## Finding the pressure at which Si5Ge4Sn (R3m) reaches a target lattice parameter c

To find the pressure that gives Si5Ge4Sn (R3m) a lattice parameter c of 49.18 Å (within 0.04 Å), I ran a series of MACE-MPA-0 calculations in MACE. Runs can be set up at 0, 1, 2 and 4 GPa, but not at any setting other than these.

The first calculation is at 0 GPa and yields 49.56 Å. Here it helps to recall that pressure usually shortens the lattice parameters. The value is currently too high, so the next run uses 1 GPa and gives 49.35 Å.

The linear estimate from the last two runs is about 1.8 GPa. The nearest setting I can use is 2 GPa, and it gives 49.15 Å. That counts as a match for the target, and the search is finished after three runs.

For reference, the table below lists every run from above in the order they were run.

```
pressure (GPa)  c (Å)
0               49.56
1               49.35
2               49.15
```